Which of 10 crystals that contain calcium has a density of 2.36 g/cm³, within 0.08 g/cm³? I calculated the density with PBE+D3(BJ) in VASP, one candidate at a time.

Below, each candidate is listed with its known mean atomic mass.

```json
[
  {"candidate": "Ca2PtS2", "structure": "P-3m1", "mean atomic mass (u)": 67.87},
  {"candidate": "CaO", "structure": "rock salt", "mean atomic mass (u)": 28.04},
  {"candidate": "CaBeBC", "structure": "P3m1", "mean atomic mass (u)": 17.98},
  {"candidate": "CaI", "structure": "WC type", "mean atomic mass (u)": 83.49},
  {"candidate": "CaC8", "structure": "P6/mmm", "mean atomic mass (u)": 15.13},
  {"candidate": "CaSe", "structure": "Cmmm", "mean atomic mass (u)": 59.52},
  {"candidate": "CaMn2P2", "structure": "P-3m1", "mean atomic mass (u)": 42.38},
  {"candidate": "CaClF", "structure": "P4/nmm", "mean atomic mass (u)": 31.51},
  {"candidate": "CaSi2Se4", "structure": "P4/mmm", "mean atomic mass (u)": 58.88},
  {"candidate": "CaB6", "structure": "Pm-3m", "mean atomic mass (u)": 14.99}
]
```

I relied on a trend seen in earlier results for crystals that contain calcium: where the mean atomic mass is higher, the density is mostly higher as well. My first calculation was for CaO. The result is 3.39 g/cm³. The result lies above the target, so the next candidate was CaC8, with a lower mean atomic mass of 15.13 u. Its result is 2.39 g/cm³. I therefore take this crystal as the answer to the search, after two runs in total.